### Memo: biaxial strain in the (100) plane needed to reach a target in-plane stress for Li2MnSiO4 (I-42m)

The task is to locate the biaxial strain in the (100) plane at which Li2MnSiO4 (I-42m) reaches an in-plane stress of 0.9 GPa, with a tolerance of 0.2 GPa. Calculations were done with PBEsol in VASP. Runs are available only at -1, -0.5, +0.5 and +1 %.

Run 1 was made at -0.5 % and gave -0.9 GPa. At this stage the value is too low. Given that more stretching needs more tensile stress, +0.5 % is the setting to try. It returns 0.9 GPa. The result meets the target (0.9 GPa) within tolerance. Search complete.